### K2S (antifluorite): pressure required for a target mean nearest-neighbour distance

For K2S (antifluorite), the pressure giving a mean nearest-neighbour distance of 2.939 Å within 0.010 Å is sought by calculation (r2SCAN+D3(BJ), GPAW 26.7.0). Only the following settings are open for runs: 0, 2, 4, 6 and 8 GPa.

Starting at 0 GPa, the result is 3.170 Å.

Current value: too high. Since pressure usually brings the atoms closer together, the next setting is 4 GPa. Result: 3.031 Å.

Straight-line estimate: 6.6 GPa. Next run at the nearest available setting, 6 GPa. Result 2.983 Å.

The last two runs, joined by a straight line, put the target near 7.8 GPa. At 8 GPa, the nearest setting, the result is 2.943 Å.

That meets the target 2.939 Å within tolerance. Search stopped after four runs.